## Selecting from crystals of space group R-3m that contain niobium a crystal of given formation energy

Which of 13 crystals of space group R-3m that contain niobium attains a formation energy of 0.13 eV/atom, within a tolerance of 0.03 eV/atom? Candidates are calculated in turn, at the r2SCAN level in GPAW 26.7.0. The table below lists the volume per atom of each candidate, taken from calculations carried out previously.

\begin{tabular}{lr}
\hline
candidate & volume per atom (Å³) \\
\hline
NbVSi2 & 15.691 \\
TaNbSi2 & 16.957 \\
NbV2B6 & 8.354 \\
Nb2SiC & 14.172 \\
TaNbAs2 & 18.114 \\
Ta5Nb & 18.604 \\
TiNbAl3Co3 & 13.345 \\
NbCu & 15.235 \\
TiNbCo4 & 12.199 \\
NbWSi2 & 16.302 \\
NbMo3 & 16.164 \\
NbMo2B6 & 8.929 \\
NbW & 17.372 \\
\hline
\end{tabular}

For crystals of space group R-3m that contain niobium, previous results indicate that the formation energy tends to be higher when the volume per atom is larger. This tendency informs which candidate is tried.

We begin with Nb2SiC, which gives -0.47 eV/atom. The value lies below the target, and Ta5Nb, whose volume per atom of 18.604 Å³ is larger, is tried next. The result is 0.11 eV/atom. This is the crystal that was sought, and the search ends after two runs.